Ba2SrTi3O9 (P4/mmm): mean nearest-neighbour distance as controlled by strain along [100] under uniaxial stress

Target: a mean nearest-neighbour distance of 2.1529 Å ± 0.0010 Å for Ba2SrTi3O9 (P4/mmm). The setting varied is strain along [100] under uniaxial stress, and each run is a PET-OMat-S calculation in UPET. The available settings are limited to -4.5, -3, -1.5 and 0 %.

A first calculation at 0 % returns 2.1559 Å. The current value is too high, and stretching a crystal usually moves its atoms apart. The search therefore continued with -1.5 %, which produced 2.1486 Å. The search closes with no setting found. 0 % gives the closest result, 2.1559 Å, and is one of the two neighbouring settings -1.5 % and 0 % whose results bracket 2.1529 Å. Joining those results with a straight line gives about -0.6 % for the target.